**A target mean nearest-neighbour distance among crystals that contain oxygen**

This brief searches 11 crystals that contain oxygen for a mean nearest-neighbour distance of 1.6012 Å within 0.0200 Å. Candidates are calculated one by one with HSE06 in VASP 6.6.1.

Listed below is the mean atomic mass of each candidate, known beforehand.

| candidate | structure | mean atomic mass (u) |
|---|---|---|
| LiNbO3 | P4mm | 29.6 |
| SiPbO4 | F-43m | 49.9 |
| CaSnO3 | I4/mcm | 41.4 |
| HfCdO3 | R-3 | 67.8 |
| BeO | P4_2/mnm | 12.5 |
| SiO2 | rutile | 20.0 |
| MgCdO2 | R3m | 42.2 |
| ZnCdO2 | P-6m2 | 52.4 |
| Zn2PbO4 | Cmmm | 57.4 |
| SiO2 | Fd-3m | 20.0 |
| GaAgO2 | P6_3/mmc | 52.4 |

Earlier results for crystals that contain oxygen show that those with a higher mean atomic mass mostly have a larger mean nearest-neighbour distance, which guides the choice.

Starting with SiPbO4, the calculated mean nearest-neighbour distance is 1.6712 Å.

Above target. Next is MgCdO2, whose mean atomic mass is lower, at 42.2 u. It returns 2.0247 Å.

Contrary to the rule of thumb, the result for MgCdO2 moves away from the target, so the mean atomic mass is only a rough guide. The search continues. As the value is above the target, BeO is chosen next for its lower mean atomic mass of 12.5 u. It yields 1.6128 Å.

The result is close enough to the target, and the search among crystals stops here.